We seek a crystal among 10 crystals of space group F-43m with a formation energy of -2.0514 eV/atom, within 0.0800 eV/atom. The formation energy is computed for one candidate at a time. The calculations use PBEsol in GPAW 26.7.0.

The mean nearest-neighbour distance of every candidate is known from earlier calculations. It is shown below.

<table>
<tr><th>candidate</th><th>mean nearest-neighbour distance (Å)</th></tr>
<tr><td>TiCO4</td><td>1.4444</td></tr>
<tr><td>ZnGaAgPt</td><td>2.7000</td></tr>
<tr><td>Na2HgSn</td><td>3.1187</td></tr>
<tr><td>LaCeOs4</td><td>2.8367</td></tr>
<tr><td>InBSeF4</td><td>1.8583</td></tr>
<tr><td>Li2CdPt</td><td>2.7242</td></tr>
<tr><td>MnAgPtGe</td><td>2.7098</td></tr>
<tr><td>TiTaIrMo</td><td>2.7148</td></tr>
<tr><td>MnGaAgPt</td><td>2.6865</td></tr>
<tr><td>KBaZrNbO6</td><td>2.1820</td></tr>
</table>

The choice rests on earlier results for crystals of space group F-43m. There, a larger mean nearest-neighbour distance mostly comes with a higher formation energy. We start with TiTaIrMo. The result is -0.5714 eV/atom. The result lies above the target. So we move to a smaller mean nearest-neighbour distance. InBSeF4, with 1.8583 Å, gives -1.9127 eV/atom. The value is too high. We choose TiCO4, whose mean nearest-neighbour distance is smaller, at 1.4444 Å. It returns -2.0122 eV/atom. This crystal meets the target of -2.0514 eV/atom. The search stops here.